I want the density of ScTiN2 (P4/mmm) to come to 5.005 g/cm³, within 0.010 g/cm³, and I search for the pressure that achieves this with r2SCAN calculations in VASP. For this exercise, runs are possible at 0, 5, 10 and 15 GPa only.

I start at 5 GPa and get 4.914 g/cm³. The value so far is too low. Since pressure raises the density, I know which side to search on, and I try 15 GPa next. It gives 5.087 g/cm³.

Drawing a straight line through the last two results, I expect the target near 10.3 GPa. I run the closest available setting, 10 GPa, and get 5.003 g/cm³. That is close enough to 5.005 g/cm³, and the search ends.